This search looks for the pressure giving GaCuSe2 (I-42d) a lattice parameter a of 5.514 Å, with a tolerance of 0.008 Å. Each run is a SevenNet-0 calculation in SevenNet. The set-up allows 0, 2, 4 and 6 GPa only, so any answer has to come from one of these.

We begin at 0 GPa, which gives 5.673 Å. Current result too high. Physically, pressure usually shortens the lattice parameters. That points towards 4 GPa, which returns 5.560 Å.

On a straight line through the last two results, the target would lie at about 5.6 GPa. The nearest setting to hand is 6 GPa. It gives 5.515 Å. That is within the tolerance of the target, so the search stops here after three runs.